The distance to the site's neighbours of TaNbVN3 (P-6) was calculated with UPET 0.3.1 at the PET-OMat-S level for several values of the share of N replaced by S, until a value of 2.1031 Å was reached within 0.0100 Å. No runs are possible at settings other than 0, 5.56, 11.11 and 16.67 %.

A value of 2.3455 Å resulted from the initial run at 11.11 %.

The value was too high. To establish the direction of the change, a further run was carried out at 0 %, which gave 2.1055 Å. Agreement within the tolerance was thereby reached after two runs, and the search was ended.